A target shear modulus among crystals that contain niobium

Here are 9 crystals that contain niobium. We want one whose shear modulus comes to 141 GPa, within 3 GPa. Candidates are calculated one after another with PET-OMAD-S in UPET 0.3.1. Previous work has computed the mean nearest-neighbour distance for each candidate. The table collects these values.

| candidate | structure | mean nearest-neighbour distance (Å) |
|---|---|---|
| Nb6As5P | C2 | 2.57 |
| Nb3AsP2 | C2 | 2.52 |
| NbW2Mo | C2/m | 2.74 |
| ScNbCS | R3m | 2.31 |
| HfNbC2 | P4/mmm | 2.26 |
| Ta2NbCN2 | Pm | 2.09 |
| HfNb2CN2 | P3m1 | 2.21 |
| TaNbBiAs | Imm2 | 2.67 |
| Hf2NbCN2 | Imm2 | 2.22 |

In earlier results for crystals that contain niobium, those with a larger mean nearest-neighbour distance mostly had a lower shear modulus. This rule shapes which candidate comes next.

We start with ScNbCS. The calculation gives 96 GPa. The result is too low. The next pick is Ta2NbCN2, with a smaller mean nearest-neighbour distance of 2.09 Å. It returns 159 GPa. Drawing a straight line through the last two results suggests a mean nearest-neighbour distance of about 2.15 Å. Next is HfNb2CN2, which comes nearest with 2.21 Å. It returns 142 GPa. That result is close enough to the target of 141 GPa. The search ends with this crystal.